We search 13 crystals that contain gallium for a basal-plane phonon-limited hole mobility at 300 K of 206 cm²/(V s), within 20 cm²/(V s). Each candidate needs its own calculation. These use r2SCAN in VASP. The mobility also draws on other calculations: HSE06 bands from VASP, and GGA electron–phonon couplings from Quantum ESPRESSO.

The effective hole mass of each candidate was calculated earlier. The next table gives these values.

| candidate | hole mass (mₑ) |
|---|---|
| GaN (wurtzite) | 0.43 |
| AlGa2As3 (I-4m2) | 0.17 |
| GaInP2 (P-4m2) | 0.20 |
| Al2GaSbAs2 (I-4m2) | 0.20 |
| AlGa2AsP2 (I-4m2) | 0.25 |
| AlGa2P3 (I-4m2) | 0.27 |
| AlGa2P3 (P3m1) | 0.28 |
| Al2GaSb3 (I-4m2) | 0.15 |
| Ga2BP3 (I-4m2) | 0.24 |
| AlGaInP3 (P3m1) | 0.28 |
| Ga2AsP (R3m) | 0.17 |
| AlGa2As3 (P3m1) | 0.17 |
| Al2GaP3 (I-4m2) | 0.32 |

Earlier results for crystals that contain gallium show a trend. Those with a larger effective hole mass mostly have a lower basal-plane phonon-limited hole mobility at 300 K. We use this to choose the next candidate.

We begin with AlGa2AsP2, which gives 323 cm²/(V s). This is too high. So we pick a crystal with a larger effective hole mass: AlGa2P3 (P3m1), with 0.28 mₑ. It gives 202 cm²/(V s). This is the crystal we were looking for. The search stops here.